This section determines the thickness of a film with (110) faces that brings the ionisation energy of Li2O (antifluorite) to 6.13 eV within 0.01 eV. The calculations use HSE06@PBE in GPAW 26.7.0. The crystal structures used here come from an earlier relaxation with PBE. We can run the calculation only at 4.9, 8.2, 11.5 and 14.7 Å.

We begin at 11.5 Å and obtain 6.15 eV. This value is too high, and one run does not tell us which way to go, so we add a second run at 4.9 Å. It gives 5.99 eV. The target lies between the results at 4.9 Å and at 11.5 Å, so we run next at 8.2 Å, between the two. It gives 6.13 eV. Here the result reaches the target of 6.13 eV within the tolerance, and the search ends.

All runs from the preceding discussion appear in the table below in the order of their execution.

```
thickness (Å)	ionisation energy (eV)
11.5	6.15
4.9	5.99
8.2	6.13
```